## Adjusting biaxial strain in the (001) plane to reach a target mean nearest-neighbour distance in Si3N4 (I-43d)

The aim is to find the biaxial strain in the (001) plane at which the mean nearest-neighbour distance of Si3N4 (I-43d) reaches 1.743 Å, within 0.001 Å, using LDA calculations in SIESTA 5.4.2. The available settings are -2, -1, 0, +1 and +2 %, and runs at settings in between are not possible.

The first run, at -1 %, gives 1.732 Å. At present the value is too low. Physics tells us that stretching a crystal usually moves its atoms apart, so 0 % comes next. Its result is 1.738 Å.

Using a straight line through the two latest results gives about +0.8 %, and the run at +1 %, the nearest setting, gives 1.743 Å. The search is complete after three runs, since the value meets the tolerance.